The lattice parameter a of SbAsTe2S (R3m) is to be brought to 3.963 Å, within 0.004 Å, by adjusting the pressure. All runs use r2SCAN+rVV10 in VASP. The admissible settings are limited to 0, 1, 2, 3 and 4 GPa.

At 0 GPa, the initial calculation yields 4.033 Å. At this stage the result is too high. It is known that pressure usually shortens the lattice parameters. The search therefore moves to 2 GPa, where the value is 3.996 Å.

From the last two runs, a linear estimate puts the target at approximately 3.8 GPa. The nearest setting that can be used is 4 GPa, which gives 3.963 Å. This meets the target within the tolerance. The search concludes after three runs.